Calculations with PBEsol in VASP were used to find the strain along [0001] under uniaxial stress at which Sc3AlN4 (R-3m) attains a mean nearest-neighbour distance of 2.1726 Å, within 0.0005 Å. Calculations can be performed only at the following settings: -2.4, -1.6, -0.8 and 0 %.

Initially, a value of 2.1761 Å was obtained at 0 %. The result up to this point was too high. This, together with the fact that stretching a crystal usually moves its atoms apart, led to -1.6 % being calculated next, and 2.1693 Å was obtained. By a linear estimate, the target is reached at about -0.82 %. The run at the nearest setting, -0.8 %, yielded 2.1726 Å. The value agrees with the target of 2.1726 Å within the tolerance, and the search was therefore stopped after three runs.